The question addressed is at which biaxial strain in its plane the minimum direct gap of BiTeI (single layer) comes to 2.113 eV, within 0.009 eV. It is answered with r2SCAN calculations in GPAW. Runs are restricted to -1, 0, +1 and +2 %.

The search is started at 0 %, where 2.177 eV is obtained. The value exceeds the target. Since the direction is not known from a single run, a second run is made at -1 %, giving 2.214 eV.

A straight line through the last two runs reaches the target at about +1.7 %. The nearest available setting, +2 %, gives 2.030 eV. From a straight line through the two most recent results, the target is expected near +0.6 %. At +1 %, the closest available setting, 2.117 eV is obtained. This is within the tolerance, and the search ends after four runs.